Which of 13 crystals of space group R-3 has a density of 4.67 g/cm³, within 0.20 g/cm³? To answer this, the candidates are calculated one at a time with PET-OMat-S in UPET.

The candidates and their known values of mean atomic mass are shown below.

| candidate | mean atomic mass (u) |
|---|---|
| Ge3SnO8 | 38.72 |
| CdCo2Sb2P6O24 | 29.82 |
| Mo6PbS8 | 69.29 |
| VAlO3 | 25.18 |
| Mn3RuSe8 | 74.80 |
| LiFePO4 | 22.54 |
| LiNiPO4 | 22.94 |
| V2Te3 | 96.94 |
| Ta3Nb3Sb2 | 133.14 |
| TlMo6Te8 | 120.06 |
| Li8CrO6 | 13.57 |
| Si | 28.09 |
| TaAl10Co | 42.48 |

Earlier results for crystals of space group R-3 show that those with a higher mean atomic mass mostly have a higher density. This guides the choice. LiNiPO4 is the first candidate. Its density is 3.36 g/cm³. The result is too low. The next candidate is TaAl10Co, with a higher mean atomic mass of 42.48 u. It gives 4.55 g/cm³. So this crystal meets the target of 4.67 g/cm³. The search stops.